Calculations with LAK in VASP 6.6.1 are used to determine the biaxial strain in the (001) plane at which the mean nearest-neighbour distance of SrTiO3 (cubic perovskite) equals 2.110 Å, within 0.003 Å. The settings at which a calculation may be performed are restricted to -4.5, -3, -1.5 and 0 %.

At 0 %, the calculation yields 2.135 Å. It is known that stretching a crystal usually moves its atoms apart. With the current value too high, the setting is therefore moved to −3 %, and 2.090 Å is obtained.

If the last two points are joined by a straight line, the target is met at roughly −1.7 %. At −1.5 %, the nearest setting that can be used, the result is 2.112 Å. Since this lies within the tolerance, no further run is needed.